The question addressed is which share of O replaced by S brings the Young's modulus of Mg2ZnCdO4 (Pm) to 75 GPa, within 2 GPa. Answers are obtained from PBEsol calculations carried out in VASP 6.6.1. Calculations are available only at the following settings: 0, 25, 50, 75 and 100 %.

At 0 %, the initial calculation yields 96 GPa. The initial calculation was made at an extreme setting and produced a value above the target. This leaves only settings on one side, and the search proceeds to 25 %, for which the result is 76 GPa. The result lies within the tolerance, so the search is concluded.